Goal: among 15 films that contain cadmium, find one with an ionisation energy of 5.82 eV (tolerance 0.03 eV). Each candidate is calculated separately in CP2K at the LDA level. The crystal structures were relaxed beforehand with r2SCAN. Known band gap values for the candidates, from earlier calculations:

```
candidate	crystal structure	film	band gap (eV)
MgCdSe2(11-20)	R-3m	7.9 Å	0.39
ZnCdHgTe3(010)	Imm2	6.7 Å	1.25
Cd5Te4S(11-20)	R3m	6.8 Å	1.46
MgCdTe2(11-20)	P3m1	6.9 Å	2.14
CdSiSbN(11-20)	P3m1	7.8 Å	1.05
CdHg4Te5(100)	I-4m2	9.2 Å	0.79
Zn2CdSe3(11-20)	P3m1	6.1 Å	1.67
Ga4CdAs4S(11-20)	R3m	4.0 Å	1.74
CdBiS2Br(010)	C2/m	6.0 Å	0.82
Zn2CdSeS2(100)	I-4m2	4.0 Å	2.20
Zn2CdS3(110)	Cmc2_1	5.8 Å	2.21
ZnCd2Se2S(100)	I-4m2	8.4 Å	1.41
Cd3SeS2(11-20)	P-3m1	3.9 Å	0.94
NaCdSb(010)	Pnma	11.8 Å	0.19
CdPbTeSe(11-20)	R3m	6.4 Å	1.54
```

Among films that contain cadmium, a larger band gap mostly goes with a higher ionisation energy, according to earlier results. The choice follows this. First candidate: CdHg4Te5(100), with an ionisation energy of 5.15 eV. The result lies below the target. The next candidate therefore has a larger band gap: Zn2CdSe3(11-20), at 1.67 eV, which gives 5.78 eV. By a straight-line estimate the target lies at a band gap of about 1.73 eV. Next is Ga4CdAs4S(11-20) (1.74 eV), the closest left: 5.45 eV. Ga4CdAs4S(11-20) does not fit the trend and moves the value away from the target. The band gap cannot be the whole story. To bring the value up, Zn2CdS3(110) is chosen (band gap 2.21 eV, larger). Result: 6.16 eV. Linear estimate: target at a band gap near 1.98 eV. Of the remaining candidates, MgCdTe2(11-20) at 2.14 eV comes closest. Result: 5.83 eV. The value for MgCdTe2(11-20), 5.83 eV, meets the target.